### Young's modulus among crystals of space group P3m1

The search looked for a Young's modulus of 92 GPa, within 3 GPa, among 9 crystals of space group P3m1. Each candidate was calculated in turn in MACE 0.3.16 at the MACE-MPA-0 level. Values of volume per atom from earlier calculations were available for all candidates and are given below.

| candidate | volume per atom (Å³) |
|---|---|
| Mg3HgSeS3 | 25.222 |
| CoCuSbAs | 16.532 |
| LiCrAsCl | 18.273 |
| Zn4TeSeS2 | 23.258 |
| La5YO9 | 16.087 |
| CoNiPdSi6 | 14.189 |
| CuAgAu4Sn6 | 23.163 |
| Al6As5P | 23.031 |
| CoNi3PtGe | 12.253 |

Among crystals of space group P3m1, a larger volume per atom had mostly gone with a lower Young's modulus in earlier results. The choice was guided by this.

The first candidate was Mg3HgSeS3, whose Young's modulus came out as 45 GPa.

A candidate with a smaller volume per atom was needed because the result was too low. CoCuSbAs, with 16.532 Å³, gave 92 GPa.

The crystal therefore met the requirement, and the search stopped here.